The aim here is to find the share of Zr replaced by Hf at which ZrO2 (P4_2/nmc) has a band gap of 4.17 eV to within 0.03 eV. We address this with PBE in Quantum ESPRESSO. Runs are available at 0, 25, 50, 75 and 100 % and at no other settings.

Beginning at 0 %, we find 4.04 eV.

Because the first run was already at a limit of the range and came out too low, the remaining choices all fall on one side. 25 % was next in line and produced 4.17 eV.

This is within the tolerance of the target value, so the search ends here after two runs.